# Tuning the effective hole mass of HfO2 (P2_1/c) by strain along [010] under uniaxial stress

This section searches for the strain along [010] under uniaxial stress that brings the effective hole mass of HfO2 (P2_1/c) to 2.632 mₑ, within 0.030 mₑ. All runs use r2SCAN in the unnamed code. We first relax all structures with PBE and then carry out the calculations on them. The calculations are possible at 0, +0.8, +1.6 and +2.4 % and at no other setting.

We begin with a run at +2.4 %, which gives 3.088 mₑ. I start at one end of the range, and the result is too high. This leaves settings on one side only. With +0.8 %, the value becomes 2.576 mₑ. The runs at +0.8 % and +2.4 % fall on opposite sides of the target. We try +1.6 % in between and get 2.728 mₑ. The target of 2.632 mₑ lies between the results for +0.8 % and +1.6 %, two neighbouring settings, but neither result falls within the tolerance. The closest is +0.8 %, with 2.576 mₑ. A straight line between the two results reaches the target at about +1.09 %.